Which strain along [100] under uniaxial stress gives Cu3SeC (Pmmm) a volume per atom of 14.088 Å³, within 0.005 Å³, is the question here, and calculations with SevenNet-l3i5 in SevenNet settle it. We restrict the runs to 0, +0.5, +1 and +1.5 %, and no intermediate settings are computed.

The search starts at +0.5 %, where the result is 14.059 Å³. The value so far is too low. Since stretching a crystal usually gives it more volume, the search moves to +1.5 %, which gives 14.120 Å³. The linear estimate from the last two runs points to about +0.98 %. We run the nearest available setting, +1 %, and obtain 14.089 Å³. The value now falls within the tolerance, which ends the search after three runs.